## Adjustment of pressure to reach a specified mean nearest-neighbour distance for Si3GeC4 (Pmm2)

This search addresses the pressure at which Si3GeC4 (Pmm2) attains a mean nearest-neighbour distance of 1.8521 Å (tolerance 0.0005 Å), using CP2K at the LDA level. Calculations were restricted to 0, 1, 2 and 4 GPa.

The search is started at 0 GPa, where 1.8577 Å is obtained. The value obtained so far was too high. Since pressure usually brings the atoms closer together, the search was moved to 1 GPa, where 1.8550 Å was obtained.

A linear estimate from the last two runs places the target near 2.1 GPa, so the closest available setting, 2 GPa, is used next and yields 1.8523 Å. With this value, the target of 1.8521 Å is reached within the tolerance after three runs, and the search was stopped.